Aim: find the biaxial strain in its plane at which ZrHf2Se4S2 (single layer) has a band gap of 0.509 eV, within 0.020 eV. Method: PBEsol, run in GPAW 26.7.0. The structures had been relaxed beforehand with PBE. Runs are possible only at -2, -1, 0, +1 and +2 %.

The first run, at -1 %, gives 0.370 eV.

This falls short, but a single run gives no direction. A second run, at +1 %, gives 0.615 eV.

A straight line through the last two runs reaches the target at about +0.1 %. The nearest available setting, 0 %, gives 0.496 eV.

The result is within the tolerance. The search is complete after three runs.